Target: elastic constant C33 of 205.10 GPa (tolerance 6.00 GPa). Candidates: 13 crystals of space group R3m. Method: PET-MAD-S 1.6, UPET, one candidate per run.

Table: mean nearest-neighbour distance per candidate, from earlier calculations.

| candidate | mean nearest-neighbour distance (Å) |
|---|---|
| Ga5As2P2N | 2.262 |
| Be4CdS5 | 2.135 |
| CuAgSn | 2.689 |
| Mg2Cd2HgTe5 | 2.815 |
| AlGa3TlP5 | 2.383 |
| CaScAgN2 | 2.227 |
| InCuAg2Au | 2.778 |
| Ge4TeSe3 | 2.634 |
| AgBiTe2 | 2.888 |
| HgPbSeS | 2.881 |
| NaBiSeS | 2.900 |
| GaIn6P7 | 2.511 |
| GaSbAsP | 2.490 |

Earlier results for crystals of space group R3m show that those with a larger mean nearest-neighbour distance mostly have a lower elastic constant C33. This guides the choice of candidates. The first candidate is CuAgSn. Its elastic constant C33 is 149.34 GPa. This is too low, so a crystal with a smaller mean nearest-neighbour distance is next: AlGa3TlP5, with 2.383 Å. It gives 155.39 GPa. Since the value is below the target, Be4CdS5 is chosen for its smaller mean nearest-neighbour distance (2.135 Å). Result: 206.71 GPa. This crystal fits the search, which ends after three runs.